The question here is which of 12 films that contain tantalum has a density of states near the Fermi level of 0.635 states/eV per atom, within 0.040 states/eV per atom. The density of states near the Fermi level is calculated one candidate at a time with PBEsol in VASP 6.6.1.

For each candidate, the mean nearest-neighbour distance has been calculated before, and the values are given in the table below.

| candidate | crystal structure | film | mean nearest-neighbour distance (Å) |
|---|---|---|---|
| HfTaC2(110) | P4/mmm | 11.3 Å | 2.1909 |
| TaFeO4(001) | P2_1/c | 10.2 Å | 1.9124 |
| TaW(010) | Cmmm | 6.9 Å | 2.7334 |
| Ta3Nb2C5(010) | Immm | 8.9 Å | 2.1263 |
| TaNb2CN2(010) | Imm2 | 8.8 Å | 2.1365 |
| Ti2TaW3(11-20) | P3m1 | 4.5 Å | 2.5552 |
| TaP4(001) | C2/c | 11.1 Å | 2.2462 |
| TiTaRu2(110) | P4/mmm | 4.3 Å | 2.5444 |
| Ta4SeS(110) | P4mm | 4.7 Å | 2.5660 |
| TaVRu2(110) | P4/mmm | 4.1 Å | 2.5114 |
| TaNbAsP(010) | Imm2 | 8.5 Å | 2.5093 |
| TaNbMo2(110) | Heusler | 6.8 Å | 2.7277 |

The choice of candidates was guided by a trend seen in earlier results for films that contain tantalum: those with a larger mean nearest-neighbour distance mostly have a higher density of states near the Fermi level. The search starts with Ta3Nb2C5(010), which gives 0.320 states/eV per atom. Since the result is below the target, a crystal with a larger mean nearest-neighbour distance is chosen next. This is TaP4(001), whose mean nearest-neighbour distance is 2.2462 Å, and it gives 0.392 states/eV per atom. A straight line through the two latest results points to a mean nearest-neighbour distance near 2.6509 Å. The remaining candidate closest to this is TaNbMo2(110) (2.7277 Å). The calculation yields 1.145 states/eV per atom. The value is too high. The next choice is therefore TaNbAsP(010), which has a smaller mean nearest-neighbour distance of 2.5093 Å, and its result is 0.712 states/eV per atom. At this point the search has to end. The results so far, read together with the rule we followed, point to a mean nearest-neighbour distance somewhere between 2.2462 Å and 2.5093 Å, but there is no candidate left to try in that interval. Of the four runs, the one for TaNbAsP(010) came nearest, giving 0.712 states/eV per atom.